Determination of the pressure that sets the mean nearest-neighbour distance of SnC (zinc blende)

Calculations with PBE in ABINIT determine which pressure brings the mean nearest-neighbour distance of SnC (zinc blende) to 2.2047 Å, within 0.0030 Å. The settings at which a run can be performed are 0, 4, 8 and 12 GPa, and no intermediate values are available.

A first calculation at 8 GPa gives 2.1620 Å.

With the result too low, the search turns to the side indicated by physics: pressure usually brings the atoms closer together. Accordingly, 0 GPa is run next and returns 2.2037 Å.

The value is within the tolerance. The search ends.